At which pressure does the mean nearest-neighbour distance of La2O3 (P-3m1) reach 2.4035 Å, within 0.0020 Å? We answer this with a series of r2SCAN calculations in VASP. Because the runs could be performed only at 0, 2, 4, 6 and 8 GPa, the search for the wanted value is restricted to these settings.

At 0 GPa, the initial run gives 2.4356 Å. The value so far was too high. Because pressure usually brings the atoms closer together, the next run used 2 GPa, which gave 2.4259 Å.

A straight line through the last two runs reaches the target at about 6.6 GPa. The nearest available setting is 6 GPa, which gives 2.4083 Å. Following a linear estimate of about 7.1 GPa from the last two runs, we take the closest available setting, 8 GPa, which gives 2.4003 Å. Between 6 GPa and 8 GPa, two neighbouring settings, the result crosses 2.4035 Å, but neither value is close enough to count. The best available is 8 GPa, which gives 2.4003 Å. Interpolating linearly between the two suggests that the target would be met at about 7.2 GPa.